The question is at which biaxial strain in the (001) plane the volume per atom of Ba2LaNbO6 (C2/m) reaches 15.691 Å³, within 0.030 Å³. This can be answered with calculations using PBEsol in VASP. Of all the settings one might want, only -3, -2, -1 and 0 % can actually be computed.

The first calculation is at 0 % and yields 15.937 Å³. The value so far is too high. Since stretching a crystal usually gives it more volume, the next setting to try is -1 %, which gives 15.780 Å³. Drawing a straight line through the last two points puts the target near -1.6 %. I used -2 %, the closest available setting, and got 15.625 Å³. The neighbouring settings -2 % and -1 % give results on either side of 15.691 Å³, but both miss the tolerance, and there is nothing in between to try. The better of the two is -2 %, with 15.625 Å³. Linear interpolation between them suggests the target would be reached at about -1.6 %.